Among 17 crystals of two elements, which one has a shear modulus of 39.9 GPa, within 5.0 GPa? PET-OMAD-S calculations in UPET are run for one candidate at a time.

Earlier calculations give the mean nearest-neighbour distance of each candidate:

```
candidate,structure,mean nearest-neighbour distance (Å)
TaAl2,P6/mmm,2.6431
W5Mo4,P-3m1,2.7194
NiRu,P4/mmm,2.5636
YGe,Cmcm,2.7964
CdTe,zinc blende,2.8129
HfNb2,P-3m1,2.8374
HfBe5,P6/mmm,2.2267
Ge3N4,Fd-3m,1.9228
MgTe,wurtzite,2.7853
YZn5,P6/mmm,2.6286
V2C,P-3m1,2.0064
AlSb,NiAs type,2.8489
ScSb,rock salt,2.9013
V2Mo,cubic Laves,2.5855
Hg2Pt,P4/mmm,2.7753
Al3Rh,P-6m2,2.5915
YSi2,P6/mmm,2.5809
```

For crystals of two elements, earlier results indicate that the shear modulus is mostly lower where the mean nearest-neighbour distance is larger. The search uses this to decide which candidate to try.

The search starts with MgTe. The result is 11.5 GPa. Below the target. A smaller mean nearest-neighbour distance is needed, so Al3Rh comes next, with 2.5915 Å. Its result is 40.8 GPa. This crystal meets the target. Done.